We ask at which pressure the volume per atom of Al3Ga3As2N4 (Amm2) reaches 12.862 Å³, within 0.200 Å³. PET-OMAD-S calculations in UPET answer this. Calculations are available only at 0, 5, 10 and 20 GPa.

At 0 GPa, the result is 14.787 Å³. So far the value is too high. The next setting is 5 GPa, chosen because pressure lowers the volume per atom. It gives 14.018 Å³.

A straight line through the last two runs reaches the target at about 12.5 GPa. The nearest available setting is 10 GPa. It gives 13.430 Å³. This moves toward the target but falls short. At 20 GPa, further on, the result is 12.546 Å³. No setting meets the tolerance. The target of 12.862 Å³ lies between the results for 10 GPa and 20 GPa, two neighbouring settings. The closer one is 20 GPa, with 12.546 Å³. A straight line between the two results reaches the target near 16.4 GPa.